Among 13 crystals of three elements, we look for a crystal whose mean nearest-neighbour distance equals 2.724 Å within 0.040 Å. Each candidate is calculated in turn with r2SCAN-L in VASP.

Each candidate's mean atomic mass, known in advance, appears in the table below.

```
candidate,mean atomic mass (u)
Mo2SiGe (Cmmm),73
GaSbN2 (R-3m),55
TiSi3O8 (Cmmm),22
TiTa2Mo3 (P4/mmm),116
Cr8BC3 (P422),39
Lu2Si2O7 (C2/m),47
NbVC2 (R-3m),42
ScNbC2 (R-3m),40
MgHfN2 (P3m1),58
Al4Ni3Ag (Cmmm),49
Nb2AlN (P6_3/mmc),57
MgMoN2 (P6_3/mmc),37
TaNb3C4 (Pm-3m),63
```

The choice follows a trend from earlier results for crystals of three elements: those with a higher mean atomic mass mostly show a larger mean nearest-neighbour distance.

For Nb2AlN, the first candidate, we obtain a mean nearest-neighbour distance of 2.358 Å.

Being below the target, this points to a crystal with a higher mean atomic mass, and Mo2SiGe, at 73 u, yields 2.528 Å.

This is too low, so we turn to a crystal with a higher mean atomic mass: TiTa2Mo3, with 116 u, gives 2.775 Å.

Search terminated without result. From the results so far and the search rule, the sought crystal should have a mean atomic mass between 73 u and 116 u. None of the untried candidates falls in this interval. Closest value obtained: 2.775 Å, for TiTa2Mo3.